Density of K2TiMoO6 (P4/mmm) as a function of pressure

Which pressure gives K2TiMoO6 (P4/mmm) a density of 4.488 g/cm³, within 0.020 g/cm³? Runs with r2SCAN in VASP 6.6.1 settle it. The search is limited to 0, 5, 10, 15 and 20 GPa, as runs at other settings are not possible.

First run: 0 GPa, result 4.374 g/cm³.
The value so far is too low. Since pressure raises the density, the next setting is 10 GPa. It gives 4.601 g/cm³.
A linear estimate from the last two runs puts the target near 5.0 GPa. The closest setting, 5 GPa, gives 4.493 g/cm³.
This meets the target of 4.488 g/cm³ within the tolerance, and the search ends after three runs.